**Transverse strain of AlGaIn2Sn8P4 (P-6m2) as a function of strain along [0001] under uniaxial stress**

The aim is to set the strain along [0001] under uniaxial stress so that AlGaIn2Sn8P4 (P-6m2) reaches a transverse strain of 0.31 %, to within 0.06 %. Calculations with PBEsol in the unnamed code are used for this. Bear in mind that the runs are limited to -1.5, -0.75, +0.75 and +1.5 %.

Run one, at -1.5 %, returns 0.63 %. So far the value is too high. Since a crystal that is stretched in one direction usually shrinks across it, the search moves to -0.75 %. The result is 0.32 %. That is close enough to 0.31 %. The search stops after two runs.